Target formation energy among crystals of space group Amm2 that contain nitrogen

The question here is which of 10 crystals of space group Amm2 that contain nitrogen has a formation energy of -0.450 eV/atom, to within 0.040 eV/atom. We calculate the formation energy for one candidate at a time with rev-vdW-DF2 in Quantum ESPRESSO.

The mean atomic mass of all candidates is already available, as shown in the following table.

```
candidate	mean atomic mass (u)
AlB2N3	15
Al3B3PN5	18
BSbN2	40
GaB2N3	22
Ga2PN	46
InBN2	38
MoSiH4N2	20
GaBAsN	42
Al2B4SbN5	24
Ga2BN3	32
```

Previous results for crystals of space group Amm2 that contain nitrogen point to a trend: a higher mean atomic mass mostly comes with a higher formation energy. The search follows this trend.

The first candidate is GaBAsN, and its formation energy comes out as -0.239 eV/atom. This is above the target, so we move to a crystal with a lower mean atomic mass, namely InBN2 (38 u), which gives 0.063 eV/atom. For InBN2, the result moves away from the target, which the rule of thumb did not lead us to expect. Other factors besides the mean atomic mass must play a part, so the search goes on. Since the value is too high, a crystal with a lower mean atomic mass comes next. That is Al2B4SbN5, at 24 u, and it yields -0.430 eV/atom. This crystal is the one sought, which ends the search after three runs.